Calculations with PW91 in SIESTA 5.4.2 are used to locate the biaxial strain in the (001) plane at which Mn2ReSnC (P4/mmm) has a maximum atomic spin moment of 1.455 μB, within 0.007 μB. The crystal structures used in these calculations had previously been relaxed with PBEsol. Calculations are available only at -0.5, 0, +0.5 and +1 %.

The first run, at 0 %, gives 1.477 μB.

The result lies above the target. To find out which way to move, a second run is made at +0.5 %, giving 1.515 μB.

A straight line through the last two runs reaches the target at about −0.29 %. The nearest available setting is −0.5 %, which gives 1.452 μB.

This meets the target 1.455 μB within the tolerance, and no further run is needed.